The aim was to find the biaxial strain in the (001) plane at which Al4Co2WMo (Pmm2) attained a strain normal to the plane of -1.1 % within 0.1 %. Calculations were performed with PBE in VASP. Only the settings -1, -0.5, +0.5 and +1 % were available for the calculations.

We started at +0.5 % and obtained -0.5 %. The value obtained so far was too high. Since a crystal that is stretched in a plane usually gets thinner across it, the search moved to +1 %, which gave -1.0 %. The target of -1.1 % was thus met within the tolerance, and no further runs were made.